At which strain along [001] under uniaxial stress does Sr2In2O5 (Ima2) have a minimum direct gap of 0.960 eV, within 0.006 eV? To find out, we run PBE calculations in VASP 6.6.1 at several settings. Here the available settings are -3, -2, -1 and 0 %, and results exist for no others.

The first run, at 0 %, gives 0.993 eV. We started at one end of the available settings, and the value there is too high. Only the settings on the opposite side can help, so the next run uses -2 % and yields 0.918 eV.

A straight line through the last two runs reaches the target at about -0.9 %. The nearest available setting is -1 %, which gives 0.960 eV. The result agrees with 0.960 eV to within the tolerance, and no further runs are needed.